Which of these 13 crystals that contain gallium has an elastic constant C11 of 161 GPa, within 9 GPa? The elastic constant C11 is calculated with MACE-MPA-0 in MACE 0.3.16, one candidate at a time.

From earlier calculations, the candidates have the following values of mean nearest-neighbour distance:

| candidate | structure | mean nearest-neighbour distance (Å) |
|---|---|---|
| Al2Ga3InP6 | P3m1 | 2.395 |
| AlGa2N3 | P3m1 | 1.936 |
| Ga5AsP4 | R3m | 2.392 |
| AlGa5SbAs5 | P3m1 | 2.498 |
| Ga4CdSnO8 | F-43m | 2.075 |
| AlGaIn2N4 | P-42m | 1.990 |
| Zn4AlGaO7 | P6_3/mmc | 1.966 |
| Ga4InSbP4 | R3m | 2.428 |
| GaInBi2O6 | P-3m1 | 2.244 |
| LaAl2Ga5O12 | R3 | 1.950 |
| MgScGa3CdO8 | R3m | 2.036 |
| YGa4InN6 | P3m1 | 2.001 |
| Al2Ga6As7P | P3m1 | 2.465 |

Since earlier results for crystals that contain gallium show a larger mean nearest-neighbour distance mostly going with a lower elastic constant C11, the search follows that pattern when choosing candidates.

The first candidate is LaAl2Ga5O12, with an elastic constant C11 of 324 GPa. The result is above the target, so the next candidate should have a larger mean nearest-neighbour distance. Ga5AsP4, with 2.392 Å, comes out at 139 GPa. Since that is too low, we pick GaInBi2O6, whose mean nearest-neighbour distance is smaller at 2.244 Å. Its result is 60 GPa. Against the rule of thumb, GaInBi2O6 moved the result away from the target. The mean nearest-neighbour distance clearly isn't the whole story, so the search goes on. Since that is too low, we pick Zn4AlGaO7, whose mean nearest-neighbour distance is smaller at 1.966 Å. Its result is 215 GPa. Going by a linear estimate through the last two results, the target needs a mean nearest-neighbour distance of about 2.063 Å. Next is Ga4CdSnO8, closest at 2.075 Å, which gives 155 GPa. That fits, so the search stops with this crystal.